Target: a volume per atom of 25.075 Å³ for CdS (P6_3mc), within 0.010 Å³. Setting: biaxial strain in the (10-10) plane. Method: PET-MAD-S 1.6+D3(BJ) in UPET. Runs can be done only at 0, +0.5, +1 and +1.5 %, and at no other settings.

The first run, at 0 %, gives 24.976 Å³.

+0.5 % comes next, because the value is too low and stretching a crystal usually gives it more volume. This run gives 25.075 Å³. That falls within tolerance, which finishes the search in two runs.